### How biaxial strain in the (100) plane controls the mean nearest-neighbour distance of BaSr2Ti3O9 (P4/mmm)

We look for the biaxial strain in the (100) plane that gives BaSr2Ti3O9 (P4/mmm) a mean nearest-neighbour distance of 2.1478 Å, to within 0.0007 Å. Each run is a MACE-MPA-0 calculation in MACE. For this search, the available settings are 0, +1, +2 and +3 %. Values in between cannot be calculated.

First try: 0 %. This gives 2.1393 Å. Here the result is too low. It is known that stretching a crystal usually moves its atoms apart. Following this, we try +2 %. It yields 2.1507 Å. Between 0 % and +2 % the target is crossed. So the next run is at +1 %. It gives 2.1476 Å. Close enough. The target of 2.1478 Å is reached, and the search ends after three runs.